The question is which of 9 crystals of two elements has a volume per atom of 12.15 Å³, within 0.20 Å³. The volume per atom is calculated one candidate at a time with PBE in VASP. Each candidate's mean atomic mass is already known. The table below shows these values.

```
candidate	mean atomic mass (u)
Al6W (P4/mmm)	49
Mo3H (ReO3 type)	72
Ti2B3 (Pm-3m)	26
CdW2 (I4/mmm)	160
GeBi2 (rutile)	164
GaMo (rock salt)	83
AlH4 (Im-3m)	6
HgH2 (P4/mmm)	68
ZnS2 (I4/mmm)	43
```

The choice of candidates follows a trend seen in earlier results for crystals of two elements. In these, a higher mean atomic mass usually comes with a larger volume per atom. Candidate one is ZnS2. Its calculated volume per atom is 18.29 Å³. This is too high. A crystal with a lower mean atomic mass is next: AlH4, with 6 u. It gives 7.11 Å³. From a linear estimate through the last two points, the target lies at a mean atomic mass of about 23 u. Ti2B3, at 26 u, comes closest and returns 12.26 Å³. This matches the target of 12.15 Å³ within the tolerance. It is the crystal that was sought.